The target is a mean nearest-neighbour distance of 2.4451 Å for GdInN2 (R-3m), to within 0.0020 Å. Runs with PBE in VASP 6.6.1 at different values of the biaxial strain in the (0001) plane are used to locate it. The calculations are restricted to the following settings: 0, +1, +2 and +3 %.

A first calculation at +1 % gives a value of 2.4330 Å. With the value too low, the choice of the next setting follows from the fact that stretching a crystal usually moves its atoms apart. Accordingly, +2 % is tried next, and it yields 2.4462 Å. Since this matches the target of 2.4451 Å within the tolerance, no further runs are needed.